We looked for the strain along [0001] under uniaxial stress at which LuZn3As2P (P-6m2) has a uniaxial stress of -1.8 GPa, to within 0.2 GPa, using LDA in GPAW 26.7.0. Runs were only possible at -1, -0.5, +0.5 and +1 %.

A first run was made at -0.5 % and gave -0.9 GPa.

Because more stretching needs more tensile stress and the last result was too high, the next setting followed directly: -1 %. Its run gave -1.9 GPa. The value was within the tolerance, so we stopped after two runs.